The aim is to find the biaxial strain in its plane at which the film height of SiGe5P6 (single layer) comes to 4.681 Å, within 0.010 Å, using PBEsol calculations in GPAW. Calculations can be carried out only at the following settings: 0, +1.2, +2.4 and +4.8 %.

Starting at 0 %, the result is 4.877 Å.

With the first run at the end of the available range and its result too high, all remaining candidates lie on one side. +2.4 % is tried next and gives 4.776 Å.

Next, a linear estimate through the last two runs gives about +4.7 %, so the run is made at +4.8 %, the nearest available. It gives 4.681 Å.

That result lies within the tolerance, so the search stops here after three runs.

The table below gives every run from this study in the order it was carried out.

```
strain (%),height (Å)
0,4.877
2.4,4.776
4.8,4.681
```